Take 16 films with (001) faces. We're looking for an ionisation energy of 5.0 eV, to within 0.2 eV. We compute one candidate at a time, with r2SCAN in the unnamed code.

We already know the mean nearest-neighbour distance of each candidate from earlier calculations. Here they are.

```
candidate,crystal structure,film,mean nearest-neighbour distance (Å)
Bi2SO2(001),Pnnm,7.6 Å,2.27
ZrO2(001),Pnma,14.5 Å,2.00
Rh2WO6(001),P4_2/mnm,9.0 Å,1.91
ZnGeO3(001),Pnma,7.5 Å,1.89
AuO(001),C2/c,5.1 Å,1.96
ScVO4(001),I4_1/a,5.3 Å,1.77
NaIO4(001),I4_1/a,5.7 Å,1.88
AgCl(001),rock salt,5.5 Å,2.71
TaGaO4(001),P2/c,9.9 Å,1.89
PbS(001),rock salt,11.9 Å,2.71
In2WO6(001),P4_2/mnm,4.8 Å,1.96
NbGaO4(001),P2/c,7.4 Å,1.89
BaMoO4(001),I4_1/a,9.5 Å,1.93
LaAs2(001),P2_1/c,10.2 Å,2.67
LaRhO3(001),Pnma,10.9 Å,2.09
CdSb(001),Pbca,8.7 Å,2.80
```

Here is a useful trend. Among films with (001) faces, when the mean nearest-neighbour distance is larger, the ionisation energy is mostly lower. Earlier results show this. We follow it.

First candidate: ScVO4(001). Result: 8.2 eV. That's above the target. We go for a larger mean nearest-neighbour distance: LaAs2(001), with 2.67 Å. Result: 3.6 eV. That's below the target. We go for a smaller mean nearest-neighbour distance: Bi2SO2(001), with 2.27 Å. Result: 5.1 eV. That is close enough to 5.0 eV. We are done after three runs.